# A search of crystals of space group Pm that contain sulfur by formation energy

Among 9 crystals of space group Pm that contain sulfur, I searched for one with a formation energy of -1.03 eV/atom, within 0.02 eV/atom. The calculations used PET-OMAD-S+D3(BJ) in UPET, one candidate per run. Earlier calculations give the volume per atom of each candidate. Here they are:

| candidate | volume per atom (Å³) |
|---|---|
| W2Mo2Te5SeS2 | 20.9 |
| WMoSe2S2 | 17.6 |
| Mo4SeS7 | 16.6 |
| Mg3ZnCd4S8 | 22.5 |
| Bi4SeS5 | 24.5 |
| MgZn2CdS4 | 20.7 |
| Cd2Hg2Te3S | 30.7 |
| Mg3Cd5S8 | 23.2 |
| ZnCd3Se2S2 | 24.1 |

Earlier results tell us something about crystals of space group Pm that contain sulfur. When the volume per atom is larger, the formation energy is mostly higher too. I relied on that.

The search began with Bi4SeS5. That gives -0.49 eV/atom.

The value is too high. Next came WMoSe2S2, with a smaller volume per atom of 17.6 Å³. That gives -0.84 eV/atom.

The result is above the target. I moved to a crystal with a smaller volume per atom, Mo4SeS7 with 16.6 Å³. It comes out at -1.04 eV/atom.

This is the one. The search among the crystals stops here.